### Screening of crystals of space group P3m1 that contain sulfur with respect to band gap

Which of 12 crystals of space group P3m1 that contain sulfur has a band gap of 1.2 eV, within 0.1 eV, was determined by calculating the band gap of the candidates one by one with LAK in VASP 6.6.1. The crystal structures had been relaxed beforehand with PBEsol. The table below summarizes the mean atomic mass of the candidates, which was known prior to the search.

| candidate | mean atomic mass (u) |
|---|---|
| CdHg3S4 | 105.3 |
| Ge2SnS3 | 60.0 |
| Zn3Be3Se5S | 54.2 |
| Hg2TeS | 140.2 |
| Zn3Hg3Se5S | 102.1 |
| Cd2TeS | 96.1 |
| MnCrTeS | 66.6 |
| CdHgTeS | 118.2 |
| Zn3HgTe2S2 | 89.5 |
| ZnCd5SeS5 | 72.2 |
| Zn7HgTe2S6 | 69.1 |
| Mg3Zn3Se5S | 58.0 |

Earlier results for crystals of space group P3m1 that contain sulfur show that those with a higher mean atomic mass mostly have a smaller band gap. This trend was used to guide the choice of candidates.

A value of 0.0 eV was obtained for the first candidate, Hg2TeS.

A crystal with a lower mean atomic mass was required, since the result was too low. For CdHg3S4, with 105.3 u, the calculation yielded 0.4 eV.

As the value was too low, Zn3HgTe2S2 was taken next because of its lower mean atomic mass of 89.5 u. A value of 0.5 eV was obtained.

This result is too low, so a crystal with a lower mean atomic mass was chosen next: ZnCd5SeS5, whose mean atomic mass is 72.2 u. It gave 1.7 eV.

The search did not yield the wanted crystal. According to the rule followed and the results collected, its mean atomic mass should lie between 72.2 u and 89.5 u. No candidate that remains untried has a mean atomic mass in this interval. The closest result was obtained for ZnCd5SeS5, for which 1.7 eV was computed.